Which of 8 crystals that contain arsenic has a band gap of 0.34 eV, to within 0.02 eV? Candidates are calculated one after another with PBEsol in CP2K. Each candidate is listed below with its previously known mean atomic mass.

```
candidate   structure  mean atomic mass (u)
Al4Sb2AsP          Pm                 57.17
In2AsN             Cm                 79.64
AlAs        NiAs type                 50.95
LaAs        rock salt                106.92
Al5GaAs3P3         Cm                 43.53
K4CdAs2          R-3m                 59.81
YAs         rock salt                 81.91
LiAsSe2            Cm                 59.95
```

In earlier results for crystals that contain arsenic, those with a higher mean atomic mass have, for the most part, a smaller band gap. The selection of candidates takes this into account.

Calculated first, In2AsN gives a band gap of 0.00 eV.

With the value too low, LiAsSe2 is chosen next for its lower mean atomic mass of 59.95 u. The calculation returns 0.34 eV.

This crystal therefore meets the target of 0.34 eV within the tolerance and is the one sought.